## Looking through crystals that contain indium for a wanted mean nearest-neighbour distance

Search over 11 crystals that contain indium for a mean nearest-neighbour distance of 2.5015 Å, to within 0.0100 Å. Calculations: PBEsol in VASP, one crystal at a time. Candidates with their known mean atomic mass:

```
candidate,structure,mean atomic mass (u)
ZrIn3CN3,Pm-3m,61.2
YSc2In2N5,Cmcm,47.8
AlInSe3,Cc,75.7
Sc4AlGaIn2N8,Fmm2,38.6
In6Sb5P,Pm,110.7
In4CN2O,I-42m,64.4
In4CO4,Cmc2_1,59.5
Ga3InSbAs3,Cm,83.8
Sc2AlGaInN5,Imm2,37.1
Ga2InAs3,Imm2,79.8
YSc2InN4,Cmmm,43.7
```

Within crystals that contain indium, earlier results suggest that a higher mean atomic mass mostly means a larger mean nearest-neighbour distance. Candidates picked with that in mind.

Began with In6Sb5P and got 2.7284 Å.

Since the last result is too high, tried Ga3InSbAs3 (a lower mean atomic mass, 83.8 u) and got 2.4979 Å.

Ga3InSbAs3 gives 2.4979 Å, close enough to 2.5015 Å. Stopping here, two runs in all.